We want to know at which thickness of a film with (010) faces the mean nearest-neighbour distance of Cd4SeS3 (Cm) comes to 2.5079 Å, allowing 0.0020 Å either way. PET-MAD-S 1.6+D3(BJ) calculations in UPET will tell us. You can only run the calculation at the following settings: 4.2, 6.4, 8.5 and 10.6 Å.

The calculation at 8.5 Å comes out at 2.4936 Å. We are below the target. To find out which direction helps, we run at 10.6 Å as well, which gives 2.5067 Å. This lies within the tolerance of the target, so no further runs are needed.